### Tuning the band gap of GeSiC2 (P3m1) by adjusting the biaxial strain in the (11-20) plane

We set out to find which biaxial strain in the (11-20) plane gives GeSiC2 (P3m1) a band gap of 1.892 eV, within 0.020 eV, by calculating with PBEsol in GPAW 26.7.0. Only certain settings are open to the calculations here, namely 0, +1.2, +2.4 and +3.6 %.

Starting at 0 %, we obtain 2.168 eV. The search began at an extreme setting, and the result came out too high. That leaves settings on one side only. Trying +2.4 % next gives 1.902 eV. Close enough to the target of 1.892 eV, that result ends the search.